# Selecting from crystals that contain indium by band gap

Aim of this series: pick out, from 13 crystals that contain indium, a crystal with a band gap of 4.0 eV within 0.2 eV, calculating one candidate at a time with RPBE in Quantum ESPRESSO. Geometry: relaxed with r2SCAN prior to the calculations recorded here. Before the runs, the mean atomic mass of all candidates was available, as follows.

| candidate | structure | mean atomic mass (u) |
|---|---|---|
| AlGa2In2SbAs4 | Cm | 81.75 |
| Ga3In2SbAs4 | Cm | 86.03 |
| Al2In4Sb3As3 | C2 | 91.94 |
| Mg10InTl | C2 | 46.85 |
| Sc2AlInSi4O14 | C2 | 25.82 |
| YAl2InAs4 | P4/mmm | 69.67 |
| Ga2In4Sb3As3 | C2 | 99.06 |
| ScAl2InAs4 | P4/mmm | 64.18 |
| Al8In2Sb5P5 | Cm | 60.46 |
| ScInSi2O7 | C2 | 29.81 |
| In2O3 | R-3c | 55.53 |
| La5In3 | P6_3/mcm | 129.88 |
| AlInO3 | R3c | 37.96 |

Among crystals that contain indium, a higher mean atomic mass had mostly gone with a smaller band gap in earlier results. The search was steered by this.

1. First candidate: YAl2InAs4. Its band gap came out as 0.0 eV.
2. To bring the value up toward the target, a lower mean atomic mass was tried: ScInSi2O7, at 29.81 u, which gave 3.9 eV.

That matched the target of 4.0 eV within the tolerance, and the search among crystals stopped here.